The aim is to find, among 15 crystals of space group P-62m, one with an elastic constant C13 of 155.6 GPa, to within 10.0 GPa. Candidates are calculated one after another with MACE-MPA-0, using MACE. For each candidate, the mean nearest-neighbour distance is already available from earlier work. The table lists them.

```
candidate,mean nearest-neighbour distance (Å)
Hf12CoAgBi4,2.83
Zr6TiTe2,2.86
TaW2N3,2.18
InPd5,2.83
Ni6BAs2,2.23
Zr6FeS2,2.70
Li6FePb2,2.84
ThCdIr,2.90
Hf3Sb2S3,2.63
TaNb5N6,2.23
TiNbGe,2.61
Ta2VN3,1.99
FeNiSb,2.54
Mg10CdPb,3.15
Ti3V3Si2Ge,2.52
```

Earlier results for crystals of space group P-62m show that those with a larger mean nearest-neighbour distance mostly have a lower elastic constant C13. This guides the choice of the next candidate. The first candidate is TaW2N3, with an elastic constant C13 of 290.8 GPa. Since the value lies above the target, we take Hf3Sb2S3, whose mean nearest-neighbour distance is larger at 2.63 Å. Its result is 40.3 GPa. The linear estimate from the last two results is a mean nearest-neighbour distance of about 2.42 Å. The closest remaining candidate is Ti3V3Si2Ge (2.52 Å). It gives 102.4 GPa. Since the value lies below the target, we take Ni6BAs2, whose mean nearest-neighbour distance is smaller at 2.23 Å. Its result is 153.6 GPa. Ni6BAs2 meets the target with 153.6 GPa, after four runs.